**Matching a desired effective electron mass within crystals that contain sulfur**

The aim is to find, among 11 crystals that contain sulfur, a crystal whose effective electron mass is 0.44 mₑ within 0.02 mₑ. Each candidate is calculated in turn with LDA in CP2K 2026.2.

Earlier calculations provide the minimum direct gap for every candidate. The following table collects these values.

| candidate | structure | minimum direct gap (eV) |
|---|---|---|
| ScBS3 | R-3c | 1.73 |
| MgZnCd2S4 | R3m | 1.37 |
| Al2CdS4 | spinel | 2.46 |
| Zn3Se2S | Imm2 | 1.41 |
| Zn5Te2Se2S | Imm2 | 0.98 |
| Zn3Hg2SeS4 | Imm2 | 0.42 |
| AgGaS2 | I-42d | 0.81 |
| ZrSnSe2S2 | P3m1 | 1.13 |
| ZnCdHgS3 | Imm2 | 0.51 |
| Mo4Te4Se3S | Cm | 0.97 |
| CaSO4 | Cmcm | 6.62 |

The choice of candidates is guided by earlier results for crystals that contain sulfur. In these, the effective electron mass is mostly larger when the minimum direct gap is larger.

For ZnCdHgS3, the first candidate, the effective electron mass is 0.07 mₑ. Since the value is too low, Al2CdS4 is taken next for its larger minimum direct gap of 2.46 eV. The result is 0.45 mₑ. This crystal is the one that was sought. Its value matches the target of 0.44 mₑ within the tolerance.